Screening crystals that contain nitrogen for a target density

To find a density of 7.96 g/cm³ within 0.30 g/cm³ among 10 crystals that contain nitrogen, candidates are calculated one at a time with LDA in VASP. Each candidate's mean atomic mass, already known, is listed in the table.

| candidate | structure | mean atomic mass (u) |
|---|---|---|
| SrMg2N2 | P-3m1 | 33 |
| Hf3CN2 | P-3m1 | 96 |
| Zr2MoC2N | P3m1 | 53 |
| Cu3N | ReO3 type | 51 |
| Al5BN6 | P31m | 19 |
| Ge3N4 | Fd-3m | 39 |
| WMo3N4 | P3m1 | 66 |
| Nb3Cr2N5 | P-6m2 | 45 |
| SnH5CI3N2 | Amm2 | 45 |
| NbVN2 | P-6m2 | 43 |

Previous results for crystals that contain nitrogen link a higher mean atomic mass mostly to a higher density, and the choice is based on this.

1. The search begins with WMo3N4, with a density of 11.24 g/cm³.
2. Since the result is too high, we turn to a lower mean atomic mass and take Nb3Cr2N5 (45 u). It gives 7.96 g/cm³.

The search therefore ends here, with this crystal as the one sought.